For AlGe2SbTe5 (P3m1), the aim is an in-plane stress of -1.9 GPa within 0.2 GPa. The biaxial strain in the (0001) plane is varied, and each setting is calculated with LDA in CP2K. We were able to run the calculations at -2, -1, +1 and +2 %, and at no other settings.

We begin at -1 %, which yields -1.0 GPa. Because more stretching needs more tensile stress, a result that is too high tells us which side of the range to try next. We therefore choose -2 % and obtain -2.0 GPa. The search is therefore complete after two runs.